# Finding the biaxial strain in the (100) plane that gives Ba3Al2Si2 (Immm) a chosen in-plane stress

This section searches for the biaxial strain in the (100) plane that gives Ba3Al2Si2 (Immm) an in-plane stress of 2.14 GPa, within 0.20 GPa, using PBE in SIESTA 5.4.2. Runs are limited to -3, -1.5, +1.5 and +3 %, and no other setting can be chosen.

Our first setting is -3 %. The result is -2.70 GPa.

The next run uses +1.5 %. It was chosen because the value so far is too low and because more stretching needs more tensile stress. The result is 1.14 GPa.

From a straight line through the last two points, the target should lie near +2.7 %. The nearest setting we can use is +3 %, and it gives 2.16 GPa.

With that, the target is reached within the tolerance and the workflow stops.